Among 12 crystals that contain titanium, a volume per atom of 13.40 Å³, within 0.60 Å³, is sought. Each candidate is calculated in turn with PBE in the unnamed plane-wave code.

Known mean atomic mass of the candidates:

```
candidate  structure  mean atomic mass (u)
CaTi2N2         P3m1                    33
TiC             I4mm                    30
Ti3O           Fm-3m                    40
TiIn2H6        Fm-3m                    32
TiH6           Pm-3m                     8
Na3Ti2O       P6/mmm                    30
ZrTiTe        P4/nmm                    89
TiRu4Ge       P4/mmm                    87
Ti2PtTe2      P6/mmm                   109
Ti3W2           R-3m                   102
Ti4Bi2Te      P6/mmm                   105
Ti3NiSi4        P4mm                    39
```

Among crystals that contain titanium, those with a higher mean atomic mass have mostly had a larger volume per atom in earlier results, and the search uses this.

1. The search starts with TiH6, which gives 4.97 Å³.
2. The value falls short of the target, so the next candidate has a higher mean atomic mass. Ti3O, at 40 u, gives 14.32 Å³.
3. The last two results, joined by a straight line, suggest a mean atomic mass of about 37 u. The nearest candidate still available is Ti3NiSi4 at 39 u. It gives 14.20 Å³.
4. Too high. Next is a crystal with a lower mean atomic mass: CaTi2N2, at 33 u. It gives 13.35 Å³.

This is within the tolerance, and the search stops at this crystal after four runs.